## How the pressure controls the mean nearest-neighbour distance of TiC (rock salt)

The question here is at which pressure the mean nearest-neighbour distance of TiC (rock salt) reaches 2.151 Å, within 0.001 Å, and we answer it with PBE calculations in CP2K 2026.2. What we have to work with is a fixed set of settings, namely 0, 2.5, 5 and 7.5 GPa.

First we try 0 GPa. That gives 2.164 Å. The value so far is too high, and since pressure usually brings the atoms closer together, the next setting to try is 2.5 GPa, which gives 2.157 Å. From the last two runs, a straight line suggests about 4.6 GPa. So 5 GPa is next, being the nearest we have, and it comes out at 2.151 Å. This lands close enough to 2.151 Å, so we are done after three runs.